Task: find the biaxial strain in the (001) plane that brings the maximum zone-centre phonon frequency without LO shift of Si2GeSn (Pmm2) to 440 cm⁻¹. The result may deviate by 1 cm⁻¹. We compute with PBEsol in Quantum ESPRESSO. The search is limited to the settings 0, +0.75, +1.5 and +2.25 %.

The search begins at 0 %. This gives 447 cm⁻¹. An extreme setting was tried first. The value there is too high. Only one direction is left open. Setting +0.75 % is run next. It yields 440 cm⁻¹. The target of 440 cm⁻¹ is met within the tolerance. The search stops here.